Among 8 films that contain zinc, one with an ionisation energy of 4.8 eV is sought. The tolerance is 0.1 eV. Calculations run one by one with SIESTA 5.4.2 and PW91. Relaxation of the structures was done separately, with PBE.

Earlier calculations give the band gap of each candidate. The table lists these values.

| candidate | crystal structure | film | band gap (eV) |
|---|---|---|---|
| MgZn2SeS2(11-20) | P3m1 | 4.0 Å | 3.135 |
| CaZn2As2(10-11) | P-3m1 | 6.4 Å | 1.157 |
| Zn5SeS4(11-20) | R3m | 3.9 Å | 3.179 |
| ZnSiN2(11-20) | R3m | 4.6 Å | 1.027 |
| ZnBeO2(11-20) | P3m1 | 7.4 Å | 2.624 |
| ZnWO4(001) | P2/c | 5.0 Å | 3.813 |
| ZnP2O6(001) | C2/c | 7.1 Å | 2.062 |
| Mg5ZnO6(100) | C2/m | 4.5 Å | 0.555 |

This search draws on earlier results for films that contain zinc. In those, the ionisation energy was mostly higher when the band gap was larger. The next candidate is chosen accordingly.

The first candidate is ZnBeO2(11-20). Its ionisation energy comes out as 6.0 eV. The value is too high. The search moves to a smaller band gap. For CaZn2As2(10-11), with 1.157 eV, the result is 4.8 eV. This crystal is the one that was looked for.